Runs with LDA in VASP are used to find the share of O replaced by S at which Sr2ZrHfO6 (I4/m) reaches a formation energy of −2.80 eV/atom. A deviation of up to 0.10 eV/atom is accepted. Calculations are available only at 0, 33.3, 66.7, 83.3 and 100 %.

The starting point is 0 %. There the value is −3.76 eV/atom.

A value that is too low came from the first run. That run used a setting at the end of the range. The remaining candidates all lie on one side. 33.3 % comes next. The result is −3.04 eV/atom.

The last step brought the value closer but not close enough. The search continues to 66.7 %. The result is −2.53 eV/atom.

No setting meets the tolerance. The target of −2.80 eV/atom falls between the results for 33.3 % and 66.7 %. These two settings are neighbours. 33.3 % comes closest, at −3.04 eV/atom. Linear interpolation puts the target at about 49 %.